### Ge2SiN4 (P2_1/m): setting the band gap by changing the biaxial strain in the (001) plane

At which biaxial strain in the (001) plane does the band gap of Ge2SiN4 (P2_1/m) reach 2.85 eV, within 0.02 eV? Calculations with PBE in GPAW 26.7.0 answer this. Only the values -3, -1.5, 0, +1.5 and +3 % can be sampled in the calculations.

At 0 %, the first run gives 2.70 eV.

The result is below the target. A single run cannot show the direction, so the next run is at +1.5 %. It gives 2.47 eV.

A linear estimate from the last two runs puts the target near −1.0 %. The closest setting is −1.5 %. It gives 2.86 eV.

This value is close enough to the target. The search is complete after three runs.